Which of 13 films that contain potassium has an ionisation energy of 3.41 eV, within 0.20 eV, is determined by calculating the ionisation energy of one candidate at a time with HSE06@PBE in GPAW 26.7.0. Geometries were taken from a prior relaxation with PBE. The candidates and their band gap, known from earlier calculations, are as follows.

```
candidate            crystal structure                     film  band gap (eV)
K2PdC2(11-20)                    P-3m1                    7.8 Å          1.880
RbKY2F8(11-20)                       –   8 Å, Rb at the surface          8.413
KBiS2(11-20)                      R-3m                    4.2 Å          3.086
K2NaAlAs2(010)                    Ibam                   22.7 Å          1.341
KBr(001)                     rock salt                   13.4 Å          5.194
KClO3(100)                        Pnma                   20.7 Å          6.909
K2PtBr6(111)                     Fm-3m                   12.2 Å          2.368
KNaSe(100)                        Pnma                    8.1 Å          2.473
KMgSb(100)                      P4/nmm                    4.8 Å          1.611
CsKSnCl6(110)                    F-43m                    3.7 Å          4.311
KI(001)                      rock salt                   18.0 Å          4.787
KSeClO3(001)                         –   7 Å, Se at the surface          2.347
K6Au6Ge3Te4Se8(010)                  –  10 Å, Te at the surface          2.014
```

For films that contain potassium, earlier results indicate that the ionisation energy is mostly higher where the band gap is larger. This trend is used to select the next candidate.

1. The first candidate is K2NaAlAs2(010), with a calculated ionisation energy of 2.40 eV.
2. With the value too low, the next choice is K2PtBr6(111), whose band gap of 2.368 eV is larger. The calculation gives 7.11 eV.
3. Joining the two latest results by a straight line gives a band gap of roughly 1.561 eV for the target. Among those left, KMgSb(100), with 1.611 eV, lies nearest. Its result is 3.46 eV.

The result agrees with the target of 3.41 eV within the tolerance, and this crystal is therefore the one that was sought.